Among 11 crystals of space group P3m1 that contain carbon, we searched for one with a density of states near the Fermi level of 0.29 states/eV per atom to within 0.02 states/eV per atom. Each candidate was calculated in turn with r2SCAN as implemented in the unnamed code. All structures were first relaxed with PBEsol, a method other than the one used here. The mean atomic mass of each candidate is already known and is listed below.

\begin{tabular}{lr}
\hline
candidate & mean atomic mass (u) \\
\hline
TiV3Al2C2 & 34.8 \\
NbAlCN & 36.5 \\
ZrCrCN & 42.3 \\
Ti2VCN2 & 31.1 \\
SiGe6C & 59.5 \\
Ta2W2CN3 & 98.0 \\
MoGeC2 & 48.2 \\
TaSiC2 & 58.3 \\
GeSn3C2 & 75.5 \\
SiGe2C & 46.3 \\
NbAlPC & 40.7 \\
\hline
\end{tabular}

Earlier results for crystals of space group P3m1 that contain carbon show that those with a higher mean atomic mass mostly have a lower density of states near the Fermi level. This trend guides the choice of candidates.

We started with MoGeC2, which gave 0.41 states/eV per atom.

The last result exceeded the target. We therefore moved to a higher mean atomic mass and calculated SiGe6C (59.5 u), obtaining 0.06 states/eV per atom.

Since the value was below the target, we chose a crystal with a lower mean atomic mass. The choice was TaSiC2, at 58.3 u, which gave 0.25 states/eV per atom.

The search ended without a match. Given the results so far and the rule that guided the search, the wanted crystal should have a mean atomic mass between 48.2 u and 58.3 u. None of the untried candidates falls within this interval. The closest result was that of TaSiC2, at 0.25 states/eV per atom.